## Finding the right minimum direct gap among crystals that contain gallium

Among 10 crystals that contain gallium, is there one whose minimum direct gap comes to 0.247 eV, within 0.060 eV? The minimum direct gap of each candidate is worked out in turn, using AM05 in Elk 10.4.9. The crystal structures had already been relaxed with PBE before these calculations were made.

The table below gives the mean atomic mass, already known, for each of the candidates.

| candidate | mean atomic mass (u) |
|---|---|
| AlGa2As3 (P3m1) | 65.2 |
| GaN (wurtzite) | 41.9 |
| AlGa2N3 (P3m1) | 34.7 |
| GaAs (wurtzite) | 72.3 |
| AlGaSbAs (R3m) | 73.3 |
| Sc5Ga2N7 (C2/m) | 33.0 |
| YScGaN3 (P3m1) | 40.9 |
| GaP (wurtzite) | 50.3 |
| GaCuAsCl (I2_12_12_1) | 60.9 |
| GaAlP2 (P-4m2) | 39.7 |

Previous results for crystals that contain gallium suggest a useful rule: where the mean atomic mass is higher, the minimum direct gap is mostly smaller. The search makes use of this. We start with GaAlP2, which gives 1.667 eV. The last result is too high. Going to a higher mean atomic mass means AlGaSbAs, with 73.3 u, and its result is 0.244 eV. With that result, the search has found its crystal, after two runs.